Here is our question. Which of 11 crystals of three elements has a bulk modulus of 59.8 GPa, within 3.0 GPa? We calculate the bulk modulus for one candidate at a time, using MACE-MPA-0+D3(BJ) in MACE.

Here is a table of the mean nearest-neighbour distance for all candidates. The values come from earlier calculations.

| candidate | mean nearest-neighbour distance (Å) |
|---|---|
| ScGa2N3 (Imm2) | 1.9718 |
| MnCdSe2 (R3m) | 2.5604 |
| GeSn2Se6 (P-31m) | 2.6263 |
| Bi3SbSe6 (R-3m) | 2.8657 |
| Si2N2O (Cmc2_1) | 1.6719 |
| Li2SnS3 (Cmc2_1) | 2.3763 |
| Sn2SeS3 (P3m1) | 2.6016 |
| Ga8Se5S3 (P3m1) | 2.4152 |
| SnSeS (P3m1) | 2.6290 |
| BiSbTe3 (P2/m) | 3.0559 |
| ZnTeO4 (F-43m) | 1.8576 |

Here is a useful pattern from earlier results. Among crystals of three elements, the bulk modulus is mostly lower when the mean nearest-neighbour distance is larger. This guides the search.

The search starts at SnSeS. There the bulk modulus is 32.3 GPa.

This result is too low. So we pick a crystal with a smaller mean nearest-neighbour distance. We choose Li2SnS3, whose mean nearest-neighbour distance is 2.3763 Å. It gives 36.9 GPa.

The target is higher than this. We move to a crystal with a smaller mean nearest-neighbour distance. That is ScGa2N3, at 1.9718 Å. The result is 157.7 GPa.

After three runs, the search has not found the crystal it was looking for. The search rule and the results so far both point to a mean nearest-neighbour distance between 1.9718 Å and 2.3763 Å. We checked the remaining candidates against this range. None of them falls inside it. For comparison, the closest result was 36.9 GPa, for Li2SnS3.